Screening crystals that contain hafnium by volume per atom

This section describes a search over 9 crystals that contain hafnium. The target is a volume per atom of 16.85 Å³, with a tolerance of 0.30 Å³, and each volume per atom is computed with LAK in VASP, one candidate at a time. Below are the candidates together with their known mean atomic mass.

```
candidate	mean atomic mass (u)
ZrHf3C4 (Cmmm)	84
HfSiGe2O8 (Immm)	40
HfAlPd2 (I4/mmm)	105
Hf3TiO8 (I-42m)	59
HfW2MoSi5 (Cm)	87
HfTiSn2O6 (Amm2)	56
HfSe (WC type)	129
HfPt2 (I4/mmm)	190
HfTa2MoC4 (R3m)	86
```

Among crystals that contain hafnium, a higher mean atomic mass mostly goes with a larger volume per atom, according to earlier results. This guided which candidate to try next.

The search begins with HfSiGe2O8. Its volume per atom is 9.90 Å³. To bring the value up, we take HfSe, which has a higher mean atomic mass (129 u). This gives 19.81 Å³. The next candidate is chosen with a straight line through the last two results, which meets the target at a mean atomic mass of about 102 u. This is closest to HfAlPd2 (105 u), which gives 16.92 Å³. Since this crystal meets the target, we stop here.